**Adjusting share of O replaced by N to reach a target lattice parameter a in AgO (P4_2/mmc)**

The aim of this series is to determine at which share of O replaced by N the lattice parameter a of AgO (P4_2/mmc) reaches 3.208 Å, within 0.001 Å. Calculations with r2SCAN in VASP are used to answer this. Only the settings 0, 6.25, 12.5 and 25 % are open to calculation in the present work.

The initial run was made at 12.5 % and produced 3.223 Å. This value is too high, and a single run does not show in which direction to proceed. A second run was therefore made at 0 %, giving 3.235 Å. A linear estimate from the last two results places the target at about 28.1 %. The run was made at 25 %, the closest setting available, and yielded 3.208 Å. The tolerance is met, and the search is accordingly closed.

The table below gives the complete record of runs, arranged in the order in which they were made.

| share replaced (%) | a (Å) |
|---|---|
| 12.5 | 3.223 |
| 0 | 3.235 |
| 25 | 3.208 |